To find the biaxial strain in the (001) plane at which HfO2 (P2_1/c) has an in-plane stress of -3.060 GPa, within 0.600 GPa, a series of PET-MAD-S 1.6+D3(BJ) calculations was run in UPET 0.3.1. Runs can be performed at -1.5, -0.75, +0.75 and +1.5 %, and at no settings in between.

Starting from +0.75 %, the first result is 3.102 GPa. At this point the result is too high. It is known that more stretching needs more tensile stress. This points the search toward -1.5 %, where the value is -6.405 GPa.

A straight line through the last two runs reaches the target at about -0.71 %. The nearest available setting is -0.75 %, which gives -3.270 GPa. This is within the tolerance of the target, so the search ends here.